Here we look for the strain along [001] under uniaxial stress at which the uniaxial stress of Ti3CoPd2Ge3 (Amm2) equals -1.569 GPa, within 0.300 GPa, based on r2SCAN calculations in the unnamed plane-wave code. Runs are available only at the following settings: -2, -1, +1 and +2 %.

The first run, at -2 %, gives -3.392 GPa.

The value so far is too low. Since more stretching needs more tensile stress, the next setting to try is -1 %, and it gives -1.642 GPa. This is close enough to -1.569 GPa, so no further runs are needed.